Aim of these runs: find the shear strain between [001] and [010] at which the mean nearest-neighbour distance of HfTi5C3N3 (Pm) comes to 2.1357 Å within 0.0010 Å. Method: PBE, program: Quantum ESPRESSO. My calculations are restricted to 0, +1.5, +3 and +4.5 %, so the answer has to come from those runs.

I start at 0 %, which gives 2.1413 Å.
My first run was at one end of the range of settings, and its value came out too high. That leaves only settings on one side, so I ran +1.5 % next. It gives 2.1359 Å.
That is within the tolerance, so I stop here after two runs.